**Finding a target refractive index among crystals of space group Cmc2_1**

A refractive index of 2.113, within 0.050, is looked for among 15 crystals of space group Cmc2_1. Candidates are calculated singly with PBEsol in VASP.

From earlier calculations, the following values of minimum direct gap are available for the candidates:

| candidate | minimum direct gap (eV) |
|---|---|
| Zn2CdS3 | 1.7 |
| Li2GeO3 | 3.8 |
| Mg2CdSeS2 | 2.3 |
| LiGe2N3 | 2.9 |
| Li2SnO3 | 2.1 |
| Si2N2O | 4.9 |
| Cu2SiS3 | 1.5 |
| Ti2N2O | 2.2 |
| Al3As2P | 1.9 |
| Na2GeO3 | 3.3 |
| Cs2PbO3 | 1.6 |
| Li2SiO3 | 5.5 |
| K2S3 | 1.3 |
| Si2P2O | 1.5 |
| RbKS3 | 1.4 |

For crystals of space group Cmc2_1, earlier results indicate that the refractive index is mostly lower when the minimum direct gap is larger. This trend was applied when selecting candidates.

The search is started with Cs2PbO3. Its refractive index is found to be 2.019. Since the value is too low, a smaller minimum direct gap is looked for. K2S3 (1.3 eV) is chosen and gives 2.094. Since the result lies within the tolerance of the target, the search among the crystals is ended here, after two runs.